Target density among crystals of three elements

The question here is which of the 12 crystals of three elements comes to a density of 9.1 g/cm³, to within 0.1 g/cm³. Calculations are done one candidate at a time, with PET-OMAD-S+D3(BJ) in UPET 0.3.1.

The table below gives the known mean atomic mass for every candidate.

| candidate | mean atomic mass (u) |
|---|---|
| Zr3Ge3N8 (P-6) | 43.1 |
| Ga5As3P2 (R3m) | 63.5 |
| ScAlO3 (R32) | 24.0 |
| Ta3VO10 (Pm) | 53.8 |
| Mg2SnO4 (spinel) | 33.0 |
| AlGa2As3 (I-4m2) | 65.2 |
| W5Se4S6 (Cm) | 95.2 |
| HfSi7C8 (Pm) | 29.4 |
| Ba2HfO4 (I4/mmm) | 73.9 |
| LaNbO4 (I4_1/a) | 49.3 |
| Si5PbC6 (P3m1) | 35.0 |
| HfSi3C4 (R3m) | 38.8 |

For crystals of three elements, earlier results link a higher mean atomic mass to a higher density in most cases, so candidates were chosen with this in mind.

Starting with Ta3VO10, the calculated density is 6.9 g/cm³. To bring the value up, a candidate with a higher mean atomic mass is needed. W5Se4S6, whose mean atomic mass is 95.2 u, gives 9.0 g/cm³. That matches 9.1 g/cm³ closely enough, so the search stops after two runs.